The search covers 10 crystals that contain molybdenum and looks for a minimum direct gap of 1.50 eV ± 0.02 eV. Each candidate gets its own TPSS calculation in VASP 6.6.1. Structure relaxation precedes these calculations and uses PBE+D3(BJ).

Already known for each candidate is the mean atomic mass, listed here:

```
candidate         mean atomic mass (u)
MoTeSe (P-6m2)                  100.84
WMoSe2S2 (Cm)                    83.64
WMoS4 (C2/m)                     68.01
MoSeS (P6_3mc)                   68.99
WMoS4 (P-6m2)                    68.01
MoSe2 (P6_3/mmc)                 84.63
W3MoS8 (P-6m2)                   75.33
WMoSe4 (P-6m2)                   99.28
Mo2SeS3 (Imm2)                   61.18
WMoTe4 (P-6m2)                  131.70
```

Earlier results for crystals that contain molybdenum show a trend: as the mean atomic mass grows, the minimum direct gap mostly falls. This trend steers the choice of the next candidate.

The first calculation treats MoSe2 and yields 1.47 eV. Since the value is too low, we choose W3MoS8, whose mean atomic mass is lower at 75.33 u. Its result is 1.50 eV. This is the crystal sought. The search takes two runs in all.